# The minimum direct gap across crystals that contain chlorine: finding a match to a target

Which of 11 crystals that contain chlorine has a minimum direct gap of 3.78 eV, to within 0.10 eV? We calculate the minimum direct gap with PBE+D3(BJ) in VASP 6.6.1, one candidate at a time. The table below gives the known mean atomic mass of each candidate.

```
candidate,structure,mean atomic mass (u)
CaMgBr2Cl2,Cm,49.18
Ca2CdSnCl8,P4mm,49.57
TaSbCl8,P2,58.63
K3BrCl2,P-6m2,44.68
Mg3Bi2S2Cl8,C2/m,55.91
MgCl2,fluorite,31.74
AlCl3,C2/m,33.33
Hg3Bi2S2Cl8,C2/m,91.16
RbKCl2,P4/mmm,48.87
BiSbI3Cl3,P3,102.22
Cs2SnPbBr3Cl3,Pm,93.78
```

For crystals that contain chlorine, previous results suggest that the minimum direct gap is mostly smaller where the mean atomic mass is higher. The choice is guided by this.

The search begins with Hg3Bi2S2Cl8, which gives 3.00 eV.

Too low. The next candidate, TaSbCl8, has a lower mean atomic mass (58.63 u) and gives 2.04 eV.

Here the rule of thumb fails, since TaSbCl8 moves the result away from the target. We bear in mind that the mean atomic mass is not all that counts and continue. To bring the value up, we pick MgCl2, whose mean atomic mass of 31.74 u is lower. This yields 3.79 eV.

Since the result lies within the tolerance, this is the crystal sought and no further candidates need checking.